**Screening crystals of four elements by effective electron mass**

This section searches 9 crystals of four elements for an effective electron mass of 0.137 mₑ within 0.010 mₑ. Each candidate is calculated in turn with r2SCAN in the unnamed plane-wave code.

The following table shows the band gap of each candidate, taken from earlier calculations.

```
candidate   structure  band gap (eV)
SiGeSn2O8        Cmm2            2.3
Ba3ZrHf2O9      P-3m1            4.0
YAl2GaN4           Pm            2.6
Ba2ZrTiO6        P4mm            2.9
ZrSnPb2O6       Fm-3m            3.0
SiGeSnN4       P2_1/m            2.2
SiGeSn2O8        P2/m            2.3
CuAu2PS4          I-4            0.6
BaSrZr2O6        Pmm2            3.8
```

Among crystals of four elements, a larger band gap mostly goes with a larger effective electron mass, according to earlier results. The search uses this to pick the next candidate.

The first candidate is YAl2GaN4, and its effective electron mass comes out as 0.274 mₑ. To bring the result down, we take a crystal with a smaller band gap, namely SiGeSnN4 at 2.2 eV. Its result is 0.291 mₑ. The result for SiGeSnN4 goes against the rule of thumb and away from the target, showing that the band gap does not settle the question alone. We continue with CuAu2PS4, whose band gap is smaller at 0.6 eV, because the last result is too high. This yields 0.140 mₑ. With this value within the tolerance, the search has found its crystal after three runs.